# Selecting a crystal with a target maximum zone-centre phonon frequency without LO shift from crystals that contain bromine

Among 12 crystals that contain bromine, the search is for a crystal with a maximum zone-centre phonon frequency without LO shift of 219.93 cm⁻¹, within 7.00 cm⁻¹, and the candidates are taken one by one and calculated with r2SCAN using VASP.

The mean nearest-neighbour distance of each candidate, known from earlier calculations, is listed in the following table.

| candidate | mean nearest-neighbour distance (Å) |
|---|---|
| K2PtBr4 (P4/mmm) | 2.73 |
| CsSn2AsBr2 (P-6m2) | 3.18 |
| K2BrCl (P4/mmm) | 3.23 |
| PbBr2 (rutile) | 3.03 |
| RbGeBr3 (cubic perovskite) | 2.97 |
| Cs2PdBr6 (Fm-3m) | 2.79 |
| Sc3C2Br (P-3m1) | 2.39 |
| CsGeBr3 (cubic perovskite) | 2.99 |
| Cu4Br3Cl (Pm-3m) | 2.65 |
| PbBrCl (Cmmm) | 2.94 |
| BaPbPBr (Pmm2) | 2.92 |
| CsKBr2 (P-3m1) | 3.42 |

Among crystals that contain bromine, a larger mean nearest-neighbour distance has mostly gone together with a lower maximum zone-centre phonon frequency without LO shift in earlier results, which provides a guide for the search.

The search begins with CsGeBr3, whose maximum zone-centre phonon frequency without LO shift comes out as 83.45 cm⁻¹.

Since this is too low, a crystal with a smaller mean nearest-neighbour distance is taken next: K2PtBr4, with a mean nearest-neighbour distance of 2.73 Å, which gives 226.32 cm⁻¹.

This crystal is therefore the one that was sought, and the search ends here.